# Effect of strain along [100] under uniaxial stress on the volume per atom of TiNbN2 (C2/m)

The target is a volume per atom of 9.791 Å³ for TiNbN2 (C2/m), within 0.006 Å³. To find the strain along [100] under uniaxial stress that gives it, runs with LDA in the unnamed plane-wave code were made. Runs are restricted to -1.6, -0.8, 0, +0.8 and +1.6 %, and no intermediate settings can be computed.

The search begins at 0 %, which gives 9.728 Å³.

So far the value is too low. Since stretching a crystal usually gives it more volume, the next setting lies on the side that corrects this, and +0.8 % gives 9.759 Å³.

The last two runs, joined by a straight line, point to about +1.63 %. Taking the nearest setting, +1.6 %, gives 9.793 Å³.

This lies within the tolerance, and the search ends here.